The objective is to find, among 11 crystals of space group C2/m, a crystal whose maximum zone-centre phonon frequency without LO shift is 325.95 cm⁻¹ within 9.00 cm⁻¹. Each candidate is calculated separately with optB88-vdW in CP2K 2026.2. Known values of the mean atomic mass for the candidates are as follows.

\begin{tabular}{lr}
\hline
candidate & mean atomic mass (u) \\
\hline
ZrPtS4 & 69.09 \\
InSe & 96.90 \\
Al6CuRu2 & 47.51 \\
AuBiCl4 & 91.29 \\
GaSe & 74.35 \\
Hf2SnS6 & 74.23 \\
HfSeS & 96.51 \\
TiSn3Te4S4 & 86.89 \\
PtSnS4 & 73.67 \\
HfTeSe & 128.35 \\
AlSe & 52.98 \\
\hline
\end{tabular}

The selection relies on a trend seen in earlier results for crystals of space group C2/m: those with a higher mean atomic mass mostly have a lower maximum zone-centre phonon frequency without LO shift.

For HfTeSe, the first candidate, the calculated maximum zone-centre phonon frequency without LO shift is 201.23 cm⁻¹.

To raise the result, the next crystal has a lower mean atomic mass: AuBiCl4, at 91.29 u. Its calculation gives 227.56 cm⁻¹.

With the result too low, a candidate with a lower mean atomic mass is selected, namely ZrPtS4 at 69.09 u. It yields 340.41 cm⁻¹.

Using a linear estimate from the last two results, the target corresponds to a mean atomic mass of about 71.93 u. PtSnS4 is closest with 73.67 u, and its calculation yields 325.95 cm⁻¹.

This is the crystal in question, and no further candidates are examined.